# Elastic constant C12 of ZnGeN2 (R-3m) as a function of biaxial strain in the (0001) plane

Calculations with PBEsol in Quantum ESPRESSO were used to find the biaxial strain in the (0001) plane giving ZnGeN2 (R-3m) an elastic constant C12 of 140.2 GPa, within 1.0 GPa. Only the settings -1, -0.5, 0, +0.5 and +1 % were available for the runs.

The run at 0 % came first and gave 127.7 GPa. Too low so far. One run alone could not show the direction, and a second was made at -0.5 %, with 133.7 GPa.

From the last two runs, a linear estimate pointed to about -1.04 %. At -1 %, the nearest setting available, the result was 140.1 GPa. With this the target was reached within the tolerance. The search took three runs in total.